# Finding the shear strain between [001] and [100] at which TiTaC2 (Pmmn) reaches a target mean nearest-neighbour distance

We search for the shear strain between [001] and [100] at which the mean nearest-neighbour distance of TiTaC2 (Pmmn) equals 2.1584 Å within 0.0040 Å, using PET-MAD-S 1.6 in UPET. Runs can only be done at 0, +1.5, +3 and +4.5 %. Nothing in between is available.

A first run at 0 % gives a value of 2.1852 Å. With the first run at an extreme setting giving too high a value, there was only one way to go, and +3 % was run next, giving 2.1513 Å. Since the results at 0 % and +3 % bracket the target, we try +1.5 %, which lies in between, and obtain 2.1688 Å. Between the neighbouring settings +1.5 % and +3 % the result passes 2.1584 Å, yet neither lands within the tolerance. +3 % is nearer, at 2.1513 Å. By straight-line interpolation, the target would be reached at about +2.4 %.